This search looks for the pressure giving ZrSi2O6 (C222) a volume per atom of 15.7 Å³, with a tolerance of 0.1 Å³. Each run is an r2SCAN calculation in the unnamed code. We can run at 0, 2, 4 and 8 GPa and at no other settings.

At 0 GPa the calculation returns 17.0 Å³. Because pressure lowers the volume per atom, and the current value is too high, 4 GPa is the setting to try next. It gives 16.4 Å³. The last two runs, joined by a straight line, point to roughly 8.7 GPa. Running at 8 GPa, the nearest available, gives 15.7 Å³. This meets the target of 15.7 Å³ to within the tolerance, and the search ends.